Finding the share of Si replaced by Ge that gives TiSi (Pnma) a target lattice parameter b

The task is to find the share of Si replaced by Ge at which TiSi (Pnma) has a lattice parameter b of 3.6567 Å, to within 0.0010 Å. The lattice parameter b is calculated with PBE in CP2K 2026.2. The available settings are 0, 6.25, 12.5 and 25 %, and no other values can be run.

A first run is made at 0 %, and it gives 3.6414 Å. Next comes 12.5 %, which gives 3.6572 Å. It is chosen because the first run, made at the extreme setting, gave a value that was too low, so only settings on the opposite side are left to try. No more runs are needed, since this result is within the tolerance of the target. Interpolated between the runs, the value would equal 3.6567 Å at about 12.10 %.